**Screening of crystals that contain lanthanum for a chosen formation energy**

I wanted to find which of 13 crystals that contain lanthanum has a formation energy of -3.6736 eV/atom, within 0.1000 eV/atom, calculating the formation energy for one candidate at a time with optB88-vdW in SIESTA.

The candidates and their known mean atomic mass are as follows.

```
candidate          structure  mean atomic mass (u)
LaAlSi                 P-6m2                 64.66
La2GaPt2As              Imm2                135.44
La2ScInO6                 R3                 53.36
LaS                rock salt                 85.48
LaIn               CsCl type                126.86
La3GaIn4              I4/mcm                118.22
La3ScO6                   R3                 55.77
Sr2LaRuO6                R-3                 51.12
LaGaO3      cubic perovskite                 51.33
LaTaN2O                 Fmmm                 72.77
LaAlO3      cubic perovskite                 42.78
LaAl2BiO6                R32                 49.78
CsLaTa2O6              Fm-3m                 72.97
```

For crystals that contain lanthanum, earlier results show that a higher mean atomic mass mostly goes with a higher formation energy, and I choose the next candidate on that basis.

1. Starting candidate: LaTaN2O, result -2.3769 eV/atom.
2. The result is above the target. Next came LaAl2BiO6, with a lower mean atomic mass of 49.78 u, which gave -3.0364 eV/atom.
3. To bring the value down, I picked LaAlO3, with a lower mean atomic mass (42.78 u), and got -3.6659 eV/atom.

With this result inside the tolerance, I have found the crystal, after three runs.